At which number of layers does the band gap of WS2 (R3m) reach 2.020 eV, within 0.060 eV? This is answered with LDA calculations in SIESTA. The available settings are limited to 1, 2, 3 and 5 layers.

Run 1 at 2 layers yields 1.276 eV. Too low. With one run the direction is unknown, so a second run is made at 1 layer: 2.044 eV. This meets the target of 2.020 eV within tolerance, so no further runs are needed.